# ZrTiS4 (P-3m1): finding the biaxial strain in the (0001) plane that gives the wanted minimum direct gap

Our target is a minimum direct gap of 0.529 eV for ZrTiS4 (P-3m1), within 0.010 eV. We vary the biaxial strain in the (0001) plane and calculate each setting with r2SCAN+D3(BJ) in VASP. At present the workflow accepts just the settings -2.4, -1.2, 0, +1.2 and +2.4 %.

We start at 0 % and get 0.605 eV. Too high so far. To learn which way to go, we add a run at +1.2 %, which gives 0.527 eV. The value is close enough to 0.529 eV, so no further runs follow. By interpolation, the setting for exactly 0.529 eV is about +1.17 %.